For Al2GaInN4 (P-42m), the strain along [001] under uniaxial stress is varied until the minimum direct gap reaches 1.916 eV within 0.005 eV. All runs use PBEsol in VASP. Calculations can be performed at -1.6, -0.8, 0, +0.8 and +1.6 % only.

Starting at 0 %, the run returns 1.890 eV. The value is below the target, and the direction is not yet known. A second run is made at +0.8 %, giving 1.864 eV. The last two runs define a straight line that meets the target at about −0.80 %. The nearest possible setting, −0.8 %, yields 1.914 eV. That lies within the tolerance, which ends the search.

Each run mentioned so far is listed below, ordered by the time it was made.

```
strain (%)  minimum direct gap (eV)
0                             1.890
0.8                           1.864
−0.8                          1.914
```